### Density of MgZnSi2O6 (R3) as a function of biaxial strain in the (10-10) plane

The workflow varies the biaxial strain in the (10-10) plane for MgZnSi2O6 (R3). It stops when the calculated density is within 0.01 g/cm³ of 4.40 g/cm³. All runs use PBEsol in VASP. The available settings are limited to 0, +0.5, +1 and +1.5 %.

At 0 %, the first run gives 4.49 g/cm³.

The value so far is too high. Since stretching a crystal usually lowers its density, the next setting is taken from the side this points to. That setting is +0.5 %. It gives 4.46 g/cm³.

The last two results define a straight line. This line meets the target at about +1.50 %. The next run uses the nearest setting, +1.5 %, and gives 4.40 g/cm³.

The target of 4.40 g/cm³ is reached within the tolerance. The search stops after three runs.